For SnC (zinc blende), we search for the thickness of a hydrogen-capped film with (110) faces that brings the ionisation energy to 4.612 eV, accepting any result within 0.010 eV. All runs use r2SCAN in VASP. Runs are available at 5.4, 7.2, 9 and 10.8 Å and at no other settings.

Starting at 5.4 Å, we get a result of 4.825 eV. With the first run at a limit of the range and its value too high, the remaining choices all lie on one side. The run at 9 Å yields 4.645 eV. The last step did not go far enough, although its direction was right. A run further along, at 10.8 Å, yields 4.612 eV. The result is close enough to the target of 4.612 eV, and no further runs are needed.